Thickness of a film with (11-20) faces and the mean nearest-neighbour distance of Al2SbP (R3m)

Task: find the thickness of a film with (11-20) faces at which Al2SbP (R3m) has a mean nearest-neighbour distance of 2.428 Å (tolerance 0.001 Å). Method: r2SCAN+D3(BJ), in the unnamed code. Only the settings 6.2, 10.3, 14.4 and 18.5 Å are available for calculation.

First run, at 10.3 Å: 2.418 Å. Since the value is too low and one run cannot show the direction, the next run is at 6.2 Å. It gives 2.416 Å. Wrong direction. Next run on the other side, at 14.4 Å: 2.424 Å. Not yet at the target, though moving toward it. Run at 18.5 Å: 2.428 Å. The target is 2.428 Å, and this result is within the tolerance. Total: four runs.